## Setting the mean nearest-neighbour distance of Sc4InN5 (R-3m) by adjusting the biaxial strain in the (0001) plane

This section determines the biaxial strain in the (0001) plane for which Sc4InN5 (R-3m) attains a mean nearest-neighbour distance of 2.2447 Å, to within 0.0020 Å, using PBEsol calculations in VASP. The calculations are possible at the settings 0, +1, +2 and +3 % and at no others.

The first calculation, at +1 %, gives 2.2558 Å. Stretching a crystal usually moves its atoms apart, as is known from physics. With the current value too high, this fixes the side on which the next setting lies, and 0 % was therefore run. Its result was 2.2444 Å.

The value now agrees with the target of 2.2447 Å within the tolerance, and the search is complete after two runs. A closer estimate follows from interpolating between the runs, which gives about +0.03 % for exactly 2.2447 Å.